The search looks among 12 crystals of three elements for one with a density of 5.510 g/cm³ ± 0.200 g/cm³. Candidates are calculated one by one with r2SCAN in VASP. The mean atomic mass of each candidate is already known and listed below.

| candidate | structure | mean atomic mass (u) |
|---|---|---|
| PdWSi | Cm | 106 |
| NaLi2As | Heusler | 28 |
| CaBAs | C2/m | 42 |
| Ca3ZnSe4 | Pm-3m | 63 |
| LuYO3 | P2_1/m | 62 |
| Mg4TeSe3 | P-43m | 58 |
| GeSnPb2 | P-4m2 | 151 |
| Co3NiSi8 | C2/m | 38 |
| Ga2SbAs | P3m1 | 84 |
| B4SbP3 | I-42m | 32 |
| Sr3ZnO4 | Cmmm | 49 |
| Na2HgI4 | P-42m | 108 |

The search draws on a trend seen earlier for crystals of three elements: a higher mean atomic mass mostly comes with a higher density. Candidate 1, B4SbP3, yields 4.113 g/cm³. Below target, so the search moves to Sr3ZnO4, with a higher mean atomic mass (49 u), and obtains 5.211 g/cm³. Joining the last two results by a straight line gives a mean atomic mass of roughly 54 u. Among those left, Mg4TeSe3 is nearest at 58 u. It yields 3.431 g/cm³. For Mg4TeSe3, the rule of thumb fails: the result moved away from the target. The mean atomic mass alone does not settle the matter, so the search goes on. To bring the value up, Ga2SbAs is chosen for its higher mean atomic mass of 84 u. It yields 5.407 g/cm³. This crystal meets the target of 5.510 g/cm³, and the search stops here.